Here we search 12 films that contain selenium for an ionisation energy of 5.440 eV. The tolerance is 0.060 eV. We calculate one candidate after the other with PBEsol in VASP. We already know the mean nearest-neighbour distance of each candidate from earlier calculations:

\begin{tabular}{lrrr}
\hline
candidate & crystal structure & film & mean nearest-neighbour distance (Å) \\
\hline
Zn3Se2S(100) & Cmc2\_1 & 17.6 Å & 2.35 \\
Cd4Te2SeS(11-20) & R3m & 8.8 Å & 2.62 \\
Pb3TeSe2(110) & I4/mmm & 9.3 Å & 3.01 \\
NaNbSe2(11-20) & P6\_3/mmc & 7.0 Å & 2.61 \\
Zn3SeS2(11-20) & P3m1 & 7.7 Å & 2.29 \\
MgZnSe2(10-10) & P6\_3mc & 7.1 Å & 2.41 \\
Pb2SeS(11-20) & P3m1 & 7.6 Å & 2.73 \\
Sc2Sb2Te5Se(010) & Cm & 6.0 Å & 2.78 \\
Cd2SeS(10-10) & P6\_3mc & 3.7 Å & 2.48 \\
SnPb2TeSe2(010) & Imm2 & 9.3 Å & 2.94 \\
Hg2SeS(11-20) & P3m1 & 8.5 Å & 2.52 \\
Cs2SeBr6(111) & Fm-3m & 6.2 Å & 2.82 \\
\hline
\end{tabular}

We can lean on earlier results for films that contain selenium. In those, crystals with a larger mean nearest-neighbour distance mostly had a lower ionisation energy. The choice follows this trend.

We start with Zn3Se2S(100). The result is 5.803 eV.

The result is too high. We move to a larger mean nearest-neighbour distance and take Cd2SeS(10-10) (2.48 Å). It gives 5.628 eV.

A straight line through the last two results puts the target at a mean nearest-neighbour distance of about 2.62 Å. Of the crystals left, Cd4Te2SeS(11-20) comes nearest, at 2.62 Å. It gives 5.508 eV.

Draw a straight line through the last two results. It reaches the target near a mean nearest-neighbour distance of 2.70 Å. The closest remaining candidate is Pb2SeS(11-20) (2.73 Å), and it gives 4.640 eV.

After four runs, the search stops here without a match. The results so far, read together with the rule that guided the search, put the wanted mean nearest-neighbour distance between 2.62 Å and 2.73 Å. None of the untried candidates falls in that range. The closest result was for Cd4Te2SeS(11-20), at 5.508 eV.